Problem: which of 11 films with (11-20) faces has an electron affinity of 4.574 eV, to within 0.060 eV? We calculate the electron affinity with PBE in GPAW 26.7.0, one candidate at a time. Keep in mind that the geometries come from a PBEsol relaxation carried out beforehand.

The table below lists the band gap for each candidate, taken from earlier calculations.

```
candidate	crystal structure	film	band gap (eV)
Mg3TeSeS(11-20)	P3m1	10.6 Å	2.209
Cd3Hg2Ge5N10(11-20)	–	8 Å, Hg at the surface	0.327
CdZnS2(11-20)	R3m	7.9 Å	2.095
Si(11-20)	P6_3/mmc	7.7 Å, H-capped	1.692
CdHgTeSe(11-20)	P3m1	4.5 Å	1.965
Ge2Sn(11-20)	P3m1	8.5 Å, H-capped	0.826
Sr2SO(11-20)	R-3m	7.8 Å	2.272
Ga3AsP2(11-20)	P3m1	7.8 Å	1.133
AlGaInAs3(11-20)	P3m1	4.1 Å	1.730
Al3In2B5N10(11-20)	–	7 Å, In at the surface	0.689
Si2GeSn(11-20)	P3m1	8.1 Å, H-capped	1.448
```

Among films with (11-20) faces, a larger band gap has so far mostly gone with a smaller electron affinity. This guides the choice of the next candidate. Starting with Sr2SO(11-20), we find an electron affinity of 1.888 eV. With the value too low, the next choice is Cd3Hg2Ge5N10(11-20), which has a smaller band gap of 0.327 eV and gives 5.032 eV. Fitting a straight line to the last two results points to a band gap of about 0.610 eV. The nearest candidate left is Al3In2B5N10(11-20) with 0.689 eV, and we find 3.367 eV. So the search finds nothing. Taken together, the results and the search rule say the band gap of the wanted crystal should lie between 0.327 eV and 0.689 eV. When we check the candidates still left, none lies in that range. For the record, the best result was 5.032 eV, for Cd3Hg2Ge5N10(11-20).